Adjusting the pressure to set the density of Ga2Fe3Co3C (P4mm)

For Ga2Fe3Co3C (P4mm), we searched for the pressure yielding a density of 8.193 g/cm³ within 0.010 g/cm³, with each run calculated at the PBE level in Quantum ESPRESSO 7.5. Runs can be carried out only at 0, 1.5, 3, 4.5 and 6 GPa, with no intermediate settings.

We began at 3 GPa, which yields 8.319 g/cm³.

With the current value too high, the choice of the next setting follows from the fact that pressure raises the density. Accordingly, 0 GPa is calculated next and yields 8.186 g/cm³.

This agrees with the target of 8.193 g/cm³ within the tolerance, and the search therefore ends here.

An exact value of 8.193 g/cm³ would correspond, by interpolation, to about 0.16 GPa.